# Solution: choosing the biaxial strain in the (001) plane that gives Be4I5Br3 (P1) its wanted minimum direct gap

Using PBE+D3(BJ) in VASP 6.6.1, runs at several settings of biaxial strain in the (001) plane are made until the minimum direct gap of Be4I5Br3 (P1) lies within 0.01 eV of 4.32 eV. Only the following settings are available: -1.5, -1, -0.5 and 0 %.

The first run, at -1.5 %, gives 4.29 eV. Result of the first run: too low, at an extreme setting. That leaves the settings on one side only. Next: -0.5 %, which gives 4.35 eV.

From the last two runs, a linear estimate gives about -1.00 %. Of the settings available, -1 % is nearest: 4.32 eV. Here the result meets the target of 4.32 eV within the tolerance, and the search is finished.